**Matching a target minimum direct gap within a set of crystals that contain tin**

We search 13 crystals that contain tin for one with a minimum direct gap of 1.66 eV to within 0.09 eV, running rSCAN calculations in GPAW one candidate at a time. We took structures that had already been relaxed with PBEsol.

Here are the candidates together with their known mean atomic mass.

| candidate | mean atomic mass (u) |
|---|---|
| KSnP (P6_3mc) | 62.9 |
| Al2SnO5 (Pnma) | 31.6 |
| TlSnF3 (cubic perovskite) | 76.0 |
| CsRbSnI3Br3 (C2) | 106.4 |
| WSn3Pb3O12 (R3) | 71.2 |
| Si3SnC4 (P3m1) | 31.4 |
| TiSnPb2O6 (P4mm) | 67.7 |
| Ca2HfSnO6 (P4/mmm) | 47.3 |
| KSnAs (P6_3mc) | 77.6 |
| BaSnO3 (Imma) | 60.8 |
| Sn4SeS7 (R3m) | 64.9 |
| SiGeSn2O8 (Cmm2) | 38.8 |
| SnO2 (fluorite) | 50.2 |

Earlier results for crystals that contain tin show that those with a higher mean atomic mass mostly have a smaller minimum direct gap. We use this to guide the choice.

For SnO2, the first candidate, we obtain 2.12 eV.

With the result above the target, the next choice is BaSnO3, which has a higher mean atomic mass of 60.8 u. Its result is 1.61 eV.

With this result within the tolerance, we have found our crystal after two runs in total.